**Mean nearest-neighbour distance across crystals of space group I4/mmm: searching for a target value**

The question is which of 11 crystals of space group I4/mmm has a mean nearest-neighbour distance of 2.6931 Å, within 0.0500 Å. The mean nearest-neighbour distance is calculated with PET-MAD-S 1.6 in UPET 0.3.1, one candidate at a time. The table below gives the known mean atomic mass of each candidate.

```
candidate  mean atomic mass (u)
Li4AgI5                    77.0
SnPb4Te5                  158.6
LaPd2Si2                   81.6
V2O5                       26.0
Si2Bi2O                    98.0
Pb4As                     180.7
LaFe2Ge2                   79.2
Tl2BC2                     88.7
Ti3MoC4                    35.9
TaPd3                     125.1
VSi2                       35.7
```

A rule of thumb from earlier work on crystals of space group I4/mmm: where the mean atomic mass is higher, the mean nearest-neighbour distance is mostly larger. This guides the choice here.

The first candidate is Si2Bi2O, and its mean nearest-neighbour distance comes out at 2.1293 Å. We are below the target, so I chose SnPb4Te5, which has a higher mean atomic mass (158.6 u). The calculation gives 3.2386 Å. A linear estimate from the last two results suggests a mean atomic mass of about 128.8 u. Among those left, TaPd3 is closest with 125.1 u. Its result is 2.7551 Å. Here is where things stand after three runs: no match. The rule we searched by, together with what the runs gave, puts the mean atomic mass of the wanted crystal somewhere from 98.0 u to 125.1 u. None of the remaining untried candidates sits in that range. Of everything computed, TaPd3 came nearest, with 2.7551 Å.